Which pressure gives AlGaIn2S6 (P-6m2) the lattice parameter a we want?

Using PBEsol in GPAW, I look for the pressure at which the lattice parameter a of AlGaIn2S6 (P-6m2) equals 3.90 Å, within 0.01 Å. You can choose among 0, 1, 2 and 4 GPa, since these are the settings at which runs can be done.

At 0 GPa, the first result is 3.96 Å. With the value too high, I look at what we know: pressure usually shortens the lattice parameters. This points me to 2 GPa, and that run gives 3.93 Å. A straight line through the last two runs reaches the target at about 4.0 GPa. The nearest setting available is 4 GPa, and it gives 3.90 Å. The result lies within the tolerance, so I am done after three runs.